Question: which of 9 crystals that contain potassium has a product of resistivity and mean free path of 20.186 ×10⁻¹⁶ Ω m², within 0.600 ×10⁻¹⁶ Ω m²? The product of resistivity and mean free path is calculated with PBE in VASP 6.6.1, one candidate at a time.

From earlier calculations, the candidates have the following volumes per atom:

| candidate | structure | volume per atom (Å³) |
|---|---|---|
| KAg | P4/mmm | 35.2 |
| KAg3 | Cu3Au type | 23.2 |
| KNa3 | Fm-3m | 44.5 |
| KW3 | Fm-3m | 18.0 |
| K3W | Fm-3m | 40.2 |
| KNi2Se2 | I4/mmm | 20.6 |
| KW | CsCl type | 25.5 |
| KNa | CsCl type | 53.7 |
| K3Na | Fm-3m | 62.7 |

Since a larger volume per atom has mostly meant a larger product of resistivity and mean free path for crystals that contain potassium in earlier results, the next candidate is picked by its volume per atom.

1. The first candidate, K3Na, gives 25.161 ×10⁻¹⁶ Ω m².
2. To come down, the next choice is KNa3, whose volume per atom of 44.5 Å³ is smaller. It gives 19.956 ×10⁻¹⁶ Ω m².

That matches the target of 20.186 ×10⁻¹⁶ Ω m², so this is the crystal sought, found after two runs.